**Biaxial strain in the (110) plane and the density of Ba2NbSnO6 (P4/mmm)**

This section records a search for the biaxial strain in the (110) plane at which the density of Ba2NbSnO6 (P4/mmm) equals 6.585 g/cm³ to within 0.010 g/cm³. All runs used PBE in VASP. My runs can be set up at -0.8, 0, +0.8 and +1.6 % and nowhere else.

My first run was at +0.8 %, and the result is 6.440 g/cm³. So far the value is too low. Since stretching a crystal usually lowers its density, I moved to 0 %, which gives 6.513 g/cm³.

A straight line through the last two runs reaches the target at about −0.79 %. The nearest setting available is −0.8 %, which gives 6.587 g/cm³. The result meets the target of 6.585 g/cm³ within the tolerance, so the search ends after three runs.